At which biaxial strain in the (0001) plane does C (R-3m) have a density of 2.23 g/cm³, within 0.01 g/cm³? The calculations below, done with rev-vdW-DF2 in VASP, answer this. We can only run the calculations at -1.2, 0, +1.2 and +2.4 %.

The first setting is 0 %. The result is 2.21 g/cm³. The value so far is too low. Since stretching a crystal usually lowers its density, the next run was -1.2 %, which gave 2.27 g/cm³. The search ends without a setting inside the tolerance. -1.2 % and 0 % are neighbours, and 2.23 g/cm³ falls between their results, yet both miss it. 0 % comes closest with 2.21 g/cm³. Interpolating linearly between the two gives about -0.4 % for 2.23 g/cm³.